A target minimum direct gap among crystals with the zinc-blende structure

We're looking through 11 crystals with the zinc-blende structure for a minimum direct gap of 1.9 eV, with a tolerance of 0.2 eV. The minimum direct gap of each candidate is calculated with rev-vdW-DF2 in VASP 6.6.1 as we go. So we start from what earlier calculations give for the mean nearest-neighbour distance of each candidate:

| candidate | mean nearest-neighbour distance (Å) |
|---|---|
| ZnS | 2.343 |
| BeSe | 2.236 |
| ZnO | 1.989 |
| BeS | 2.106 |
| SnC | 2.195 |
| GaN | 1.959 |
| MgTe | 2.801 |
| PbO | 2.433 |
| BN | 1.567 |
| GaAs | 2.475 |
| SiC | 1.893 |

We can lean on earlier results here. For crystals with the zinc-blende structure, a larger mean nearest-neighbour distance mostly comes with a smaller minimum direct gap. Starting with SiC, we get a minimum direct gap of 4.6 eV. The result exceeds the target, and the search turns to a larger mean nearest-neighbour distance. The choice is BeSe, at 2.236 Å, which yields 4.3 eV. That is too high, so a crystal with a larger mean nearest-neighbour distance comes next: GaAs, with a mean nearest-neighbour distance of 2.475 Å. It gives 0.2 eV. Drawing a straight line through these two points, the target falls near a mean nearest-neighbour distance of 2.376 Å. Closest among the remaining crystals is ZnS (2.343 Å), which gives 2.0 eV. So this is the crystal we were looking for.